Screening crystals that contain magnesium for a target formation energy

Target: a formation energy of −1.95 eV/atom, within 0.07 eV/atom. Candidates: 8 crystals that contain magnesium. Method: PBEsol in SIESTA, one candidate at a time. For each candidate, the mean nearest-neighbour distance is known from earlier calculations. The table shows these values.

| candidate | structure | mean nearest-neighbour distance (Å) |
|---|---|---|
| SrMg2FeH8 | P-3m1 | 1.7711 |
| Mg2ZnCd2Hg3Te8 | Cm | 2.7633 |
| MgVN2 | P6_3/mmc | 2.0668 |
| MgSnN2 | I-42d | 2.0974 |
| Mg2CuAuF6 | Fm-3m | 2.1184 |
| MgZnCdSe3 | P3m1 | 2.5318 |
| MgTlGe | P6_3mc | 2.8378 |
| Mg2WMoH4O10 | P1 | 1.5491 |

Among crystals that contain magnesium, a larger mean nearest-neighbour distance mostly goes with a higher formation energy. Earlier results show this, and the search uses it.

Candidate 1 is Mg2ZnCd2Hg3Te8, with a result of −0.36 eV/atom. Too high. We pick a candidate with a smaller mean nearest-neighbour distance, SrMg2FeH8 (1.7711 Å). The result is −0.53 eV/atom. Above the target, so we move to a smaller mean nearest-neighbour distance. Mg2WMoH4O10 has 1.5491 Å and gives −2.00 eV/atom. This is the crystal the search looked for.